# Searching films that contain zinc for a target ionisation energy

Among 10 films that contain zinc, we search for an ionisation energy of 5.31 eV, with a tolerance of 0.02 eV. The ionisation energy is calculated for one candidate after another, with PBEsol+D3(BJ) in GPAW. The crystal structures were relaxed with r2SCAN before these calculations.

For each candidate, the band gap is already known from earlier calculations. The table shows these values.

```
candidate         crystal structure    film  band gap (eV)
ZnBeCdSe3(11-20)               P3m1   7.9 Å          1.922
ZnHgTeSe(11-20)                P3m1  12.9 Å          0.692
ZnSe(10-10)                wurtzite  10.5 Å          1.707
MgZnO2(001)                I4_1/amd  10.6 Å          1.411
MgZnSe2(10-10)                 R-3m   5.5 Å          1.012
Mg2Zn4Te3S3(010)                 Cm  18.5 Å          1.294
ZnCdSe2(11-20)                 P3m1  12.4 Å          1.380
ZnCdSeS(010)                 Pmc2_1  21.1 Å          1.161
Zn3SeS2(11-20)                 P3m1   3.9 Å          2.710
Zn2TeSe(11-20)                 P3m1   6.3 Å          2.106
```

The choice was guided by earlier results for films that contain zinc. In that group, those with a larger band gap mostly have a higher ionisation energy.

We start with ZnCdSe2(11-20). The result is 5.70 eV. Since the result is too high, we look for a smaller band gap. ZnHgTeSe(11-20) has 0.692 eV. Its result is 5.31 eV. It meets the target within the tolerance. The search needed two runs to find this crystal.